Searching crystals that contain chlorine for a given minimum direct gap

The aim is to find, among 9 crystals that contain chlorine, a crystal whose minimum direct gap is 0.5 eV to within 0.1 eV. Candidates were calculated one after another using RPBE in GPAW. The crystal structures used here had previously been relaxed with PBEsol.

Each candidate is listed below together with its known mean atomic mass.

```
candidate,structure,mean atomic mass (u)
Ag2BrCl,Amm2,82.77
InCuAsCl,R3m,72.18
NaInCl4,R-3m,46.60
InAuAsCl,R3m,105.54
Li2BrCl,P3m1,32.31
InAgAsCl,R3m,83.27
Cs2InAgCl6,Fm-3m,70.12
CsBr2Cl,P4/mmm,82.04
RbBr2Cl,P4/mmm,70.18
```

Among crystals that contain chlorine, a higher mean atomic mass has in earlier results mostly gone together with a smaller minimum direct gap, and the search makes use of this. A first calculation on InAuAsCl yields 0.3 eV. The value lies below the target. Ag2BrCl, whose mean atomic mass is lower at 82.77 u, is therefore calculated next and gives 1.7 eV. The value lies above the target. InAgAsCl, whose mean atomic mass is higher at 83.27 u, is therefore calculated next and gives 0.5 eV. This is the crystal that was looked for, and the search concludes after three runs.